**Finding the strain along [0001] under uniaxial stress at which TaN (P-62m) reaches a target uniaxial stress**

The question: at which strain along [0001] under uniaxial stress does the uniaxial stress of TaN (P-62m) reach 10.1 GPa, within 1.0 GPa? We answer it with PBEsol calculations in GPAW 26.7.0. The setting is limited to a fixed set. It can take -1.6, -0.8, +0.8 and +1.6 %, and nothing in between.

We start at -1.6 %. The result is -10.7 GPa.
So far the value is too low. Physics helps here: more stretching needs more tensile stress. The next run therefore uses -0.8 % and gives -5.2 GPa.
The last two runs define a straight line. It meets the target at roughly +1.43 %. At +1.6 %, the nearest setting, we get 9.5 GPa.
This meets the target of 10.1 GPa. The search took three runs.